Screening crystals that contain nitrogen for a given transverse speed of sound

We search 11 crystals that contain nitrogen for a transverse speed of sound of 3.948 km/s, within 0.090 km/s, calculating one candidate at a time with SevenNet-l3i5+D3(BJ) in SevenNet 0.13.0. The table below gives the known mean atomic mass of every candidate.

| candidate | mean atomic mass (u) |
|---|---|
| ScInN2 (C2/m) | 46.9 |
| Sc8AlGaN10 (R-3m) | 29.8 |
| Mg4SiGe3N8 (P1) | 28.5 |
| Sc4AlN5 (R-3m) | 27.7 |
| TaNbN2 (Imm2) | 75.5 |
| Ti2SN2 (Cmc2_1) | 31.2 |
| YSc4N5 (C2/m) | 33.9 |
| YSc4N5 (R-3m) | 33.9 |
| AlGaB2N4 (Amm2) | 21.8 |
| GaInN2 (P3m1) | 53.1 |
| Al2GaB3N6 (Cm) | 20.0 |

Among crystals that contain nitrogen, a higher mean atomic mass has mostly gone with a lower transverse speed of sound in earlier results, and the search uses this.

We begin with YSc4N5 (R-3m). Its transverse speed of sound comes out as 5.373 km/s.

Since the value exceeds the target, GaInN2 follows, with a higher mean atomic mass of 53.1 u. It yields 3.129 km/s.

The last two results, joined by a straight line, reach the target at a mean atomic mass of about 46.1 u. Next comes ScInN2, the closest left at 46.9 u, which gives 3.917 km/s.

That settles the search: this crystal is the one wanted.